Search over pressure for a chosen lattice parameter a of GaAlAs2 (P-4m2)

The lattice parameter a of GaAlAs2 (P-4m2) depends on the pressure. The aim is a value of 3.9640 Å, within 0.0030 Å. The runs use PBEsol in VASP. Calculations are available only at 0, 1, 2 and 3 GPa.

Run 1 is at 0 GPa and gives 4.0141 Å. A result that is too high calls for a change of setting. The change is chosen because pressure usually shortens the lattice parameters. 2 GPa is taken next. It yields 3.9790 Å. By a straight line through the last two results, the target lies at about 2.9 GPa. Of the available settings, 3 GPa is nearest. It yields 3.9628 Å. The target of 3.9640 Å is reached within the tolerance. The search ends after three runs.